The density of ScAlO3 (R-3c) is to be brought to 4.320 g/cm³, within 0.020 g/cm³, by choosing the pressure. Rigid-ion Morse calculations in LAMMPS are used. The possible settings are 0, 5, 10, 15 and 20 GPa. Values between them were not calculated.

The search starts at 0 GPa. This gives 4.047 g/cm³.
The result so far was too low. Since pressure raises the density, the next run used 5 GPa. It gave 4.147 g/cm³.
The last two runs define a straight line. It meets the target at about 13.6 GPa. The next run is at 15 GPa, the nearest setting. The result is 4.322 g/cm³.
This is close enough to the target. The search took three runs in all.